We search 10 crystals that contain gallium for a minimum direct gap of 1.86 eV within 0.10 eV, running r2SCAN in GPAW 26.7.0 for one candidate after another. The geometries used here were relaxed with PBE in a separate step. For all candidates, the mean atomic mass is known in advance:

<table>
<tr><th>candidate</th><th>structure</th><th>mean atomic mass (u)</th></tr>
<tr><td>GaAlN2</td><td>Pmn2_1</td><td>31.18</td></tr>
<tr><td>AlGa3Cu4O8</td><td>P-3m1</td><td>38.65</td></tr>
<tr><td>AlGa2InO6</td><td>R3</td><td>37.72</td></tr>
<tr><td>Al5GaN6</td><td>R3</td><td>24.06</td></tr>
<tr><td>CaLiGaF6</td><td>P-31c</td><td>25.64</td></tr>
<tr><td>GaHgS2Cl</td><td>P2/m</td><td>73.98</td></tr>
<tr><td>GaAlP2</td><td>P3m1</td><td>39.66</td></tr>
<tr><td>AlGa3O6</td><td>R3</td><td>33.21</td></tr>
<tr><td>Al4Ga3As6P</td><td>Cm</td><td>56.97</td></tr>
<tr><td>Al3Ga2InN6</td><td>Cm</td><td>34.94</td></tr>
</table>

Previous results for crystals that contain gallium show mean atomic mass and minimum direct gap moving in opposite directions in most cases, with a higher mean atomic mass usually paired with a smaller minimum direct gap. This guides the selection. First, AlGa3Cu4O8 is calculated, giving a minimum direct gap of 2.09 eV. Too high. The next candidate, GaAlP2, has a higher mean atomic mass of 39.66 u and gives 2.02 eV. Above the target, so the search turns to a higher mean atomic mass. Al4Ga3As6P, at 56.97 u, yields 1.71 eV. The search was aimed at 1.86 eV and is now closed without a result. Going by the results and the rule used to pick candidates, the mean atomic mass should lie between 39.66 u and 56.97 u. No untried candidate sits in that interval. The best approach came from Al4Ga3As6P, with 1.71 eV.